Surface energy among films that contain indium

Among 12 films that contain indium, one is sought whose surface energy equals 0.34 J/m², to within 0.02 J/m². Candidates are calculated one after another with PET-OMAD-S, using UPET 0.3.1.

The table below lists the mean nearest-neighbour distance of every candidate, taken from earlier calculations.

| candidate | crystal structure | film | mean nearest-neighbour distance (Å) |
|---|---|---|---|
| GaIn3As4(010) | Cm | 8.5 Å | 2.539 |
| AlInP2(11-20) | R3m | 8.1 Å | 2.386 |
| Al3In2As5(11-20) | R3m | 6.2 Å | 2.482 |
| In5P3N2(100) | Imm2 | 5.8 Å | 2.276 |
| YSc2InN4(100) | I-4m2 | 4.7 Å | 2.170 |
| KGa2In2(100) | I4/mmm | 6.9 Å | 2.854 |
| InAs(110) | zinc blende | 10.8 Å | 2.624 |
| AlIn3As2P2(010) | Cm | 4.1 Å | 2.442 |
| In2AuSb3(010) | Imm2 | 14.0 Å | 2.728 |
| InAgS2(110) | I-42d | 4.2 Å | 2.419 |
| Ga2In2AsP3(11-20) | R3m | 8.2 Å | 2.407 |
| GaInBi2(11-20) | P3m1 | 4.7 Å | 2.745 |

Prior results for films that contain indium suggest that the surface energy is mostly lower where the mean nearest-neighbour distance is larger, and the search makes use of this relation.

The search begins with AlInP2(11-20), for which the calculation gives 0.80 J/m². Because this value is above the target, the next calculation concerns GaInBi2(11-20), whose mean nearest-neighbour distance is larger, at 2.745 Å. It returns 0.29 J/m². Joining the last two results by a straight line indicates a mean nearest-neighbour distance of roughly 2.710 Å for the target. The nearest remaining candidate is In2AuSb3(010) (2.728 Å), which gives 0.35 J/m². This crystal is therefore the one sought, and the search concludes.